We want the Fermi velocity of ScTiN2 (P4/mmm) at 7.04 ×10⁵ m/s, within 0.02 ×10⁵ m/s, and need the pressure that gets us there. Method: rSCAN, program: Quantum ESPRESSO 7.5. Structures come from an earlier relaxation with r2SCAN. The available settings are limited to 0, 5, 10 and 15 GPa, and the answer must be sought among these.

At 0 GPa the first run comes out at 6.75 ×10⁵ m/s. Since the first run already used an extreme setting and its value was too low, the search can only move one way. 10 GPa is next and gives 7.03 ×10⁵ m/s. That is within the tolerance, so the search stops here after two runs.